Using PBEsol in Quantum ESPRESSO, we determined the share of Ag replaced by Au required for the density of Ag (fcc) to equal 19.3 g/cm³ within 0.4 g/cm³. Runs are available at 0, 25, 50, 75 and 100 % and at no other settings.

We began at 75 %, which yielded 17.2 g/cm³.
The value is too low, and one point alone does not indicate the direction of the trend. A second run at 25 % gave 13.0 g/cm³.
The value departed further from the target, so the search was reversed and a calculation at 100 % gave 19.3 g/cm³.
With this value inside the tolerance, the search was concluded.